For TiSi2 (Cmcm), the aim was to find the thickness of a film with (001) faces at which the density of states near the Fermi level came to 0.52 states/eV per atom, to within 0.02 states/eV per atom. This was done by calculations with PBE, using VASP. Calculations could be performed at 3.6, 5.4, 7.2 and 8.9 Å, and at these settings alone.

The first run, at 3.6 Å, gave 0.75 states/eV per atom. The first run used the extreme setting at one end of the available range, and its value was already too high. Only settings on one side of it could therefore bring the value down, and the next run used 5.4 Å, which gave 0.52 states/eV per atom. This result met the target of 0.52 states/eV per atom within the tolerance, which ended the search after two runs.